### Finding the pressure at which Zr2AuBiO6 (P4/mmm) reaches a target lattice parameter a

We sought the pressure at which the lattice parameter a of Zr2AuBiO6 (P4/mmm) reaches 3.9881 Å, within 0.0030 Å, using LDA calculations in SIESTA. Runs can be carried out only at 0, 1.5, 3 and 6 GPa, with no intermediate settings.

The search starts at 0 GPa with a result of 3.9992 Å.

With the current value too high, the choice of the next setting follows from the fact that pressure usually shortens the lattice parameters. Accordingly, 3 GPa is calculated next and yields 3.9735 Å.

The linear estimate based on the last two runs is about 1.3 GPa, and the closest setting that can be used, 1.5 GPa, gives 3.9863 Å.

This agrees with the target of 3.9881 Å within the tolerance, and the search therefore ends here.